# Crystals that contain nitrogen: finding a match for a target minimum direct gap

We're looking among 14 crystals that contain nitrogen for one with a minimum direct gap of 3.746 eV, to within 0.200 eV. We work through them one by one, using HSE06 in the unnamed plane-wave code. The atomic positions and cells were relaxed with PBEsol first.

Here's the mean atomic mass of each candidate, which we already know:

```
candidate           mean atomic mass (u)
NaLi2Sc3N3Cl3 (Cm)                 26.68
Nb3Al3N8 (Pm)                      33.69
SiGe5N8 (Cc)                       35.95
Al2BN3 (P3m1)                      17.80
AgH2N (I-4)                        30.97
Y2Sc5GaN8 (P4/mmm)                 36.52
ZrTlCuN2 (P-4m2)                   77.43
Sc3GaN4 (C2/m)                     32.58
Ga3AlN4 (P3m1)                     36.52
TiSiN2O (Cc)                       23.99
In6PN5 (P31m)                      65.83
Sc3V3N8 (P-6)                      28.55
MgGeAsN (P3m1)                     46.47
Y3ScGa2N6 (Cm)                     44.60
```

Here's a helpful pattern: among crystals that contain nitrogen, the mean atomic mass and the minimum direct gap tend to move in opposite directions. A higher mean atomic mass mostly means a smaller minimum direct gap.

First up is ZrTlCuN2: 0.185 eV.

Since the result is below the target, we pick Y3ScGa2N6 with its lower mean atomic mass of 44.60 u. That gives 2.853 eV.

The linear estimate from the last two results says mean atomic mass should be about 33.61 u. We take Nb3Al3N8, with 33.69 u, the closest left, and get 2.051 eV.

So Nb3Al3N8 took us further from the target, even though mean atomic mass said otherwise. Mean atomic mass is only a rough guide, and the search continues. Since the result is below the target, we pick TiSiN2O with its lower mean atomic mass of 23.99 u. That gives 3.812 eV.

So this is the crystal we were looking for.